# Screening of crystals of space group Pmm2 for a target Fermi velocity

Among 12 crystals of space group Pmm2, one with a Fermi velocity of 5.28 ×10⁵ m/s, within 0.10 ×10⁵ m/s, is sought. The Fermi velocity is calculated for one candidate at a time at the LDA level with FLEUR. All calculations were carried out on structures previously relaxed with r2SCAN.

The mean atomic mass of each candidate, known beforehand, is listed below.

\begin{tabular}{lr}
\hline
candidate & mean atomic mass (u) \\
\hline
TiVN2 & 31.71 \\
RhRu3 & 101.53 \\
VWN2 & 65.70 \\
WMoN2 & 76.95 \\
CuRu3 & 91.69 \\
NiRu3 & 90.48 \\
IrRu3 & 123.86 \\
PtRuW2 & 165.96 \\
PtIrWMo & 166.77 \\
CoPtW2 & 155.42 \\
VMoN2 & 43.73 \\
CoRu3 & 90.54 \\
\hline
\end{tabular}

The choice of candidates is guided by earlier results for crystals of space group Pmm2, in which those with a higher mean atomic mass mostly show a higher Fermi velocity. A value of 4.20 ×10⁵ m/s is obtained for PtRuW2, the first candidate. A higher mean atomic mass is sought next because the value is too low, and PtIrWMo, with a mean atomic mass of 166.77 u, gives 5.33 ×10⁵ m/s. This crystal is therefore the one sought, and the search was ended after two runs.